Target: maximum zone-centre phonon frequency without LO shift of 229.64 cm⁻¹, tolerance 20.00 cm⁻¹, among 10 crystals of space group P-3m1. Maximum zone-centre phonon frequency without LO shift is computed per candidate, using LDA in SIESTA.

Mean nearest-neighbour distance of the candidates, from earlier calculations:

| candidate | mean nearest-neighbour distance (Å) |
|---|---|
| GaAu2BiO4 | 2.0672 |
| TiSnS4 | 2.4832 |
| Li2GaBiO4 | 1.8805 |
| Nb2W | 2.7729 |
| YSc2N3 | 2.2688 |
| Mg3As2 | 2.6542 |
| GaAg2BiO4 | 2.0801 |
| PtSnS4 | 2.4809 |
| GaCu2BiO4 | 1.9024 |
| In3Cu2 | 2.6811 |

For crystals of space group P-3m1, a larger mean nearest-neighbour distance has mostly gone with a lower maximum zone-centre phonon frequency without LO shift in earlier results. That trend steers the selection.

The first crystal calculated is GaAg2BiO4, with a maximum zone-centre phonon frequency without LO shift of 653.45 cm⁻¹. Result too high. Next candidate Mg3As2, mean nearest-neighbour distance 2.6542 Å, larger than before. Result 296.69 cm⁻¹. From a linear estimate, the target lies at a mean nearest-neighbour distance of about 2.7621 Å. Nb2W has 2.7729 Å and yields 228.72 cm⁻¹. That matches the target of 229.64 cm⁻¹, so this crystal is the answer. Search closed after three runs.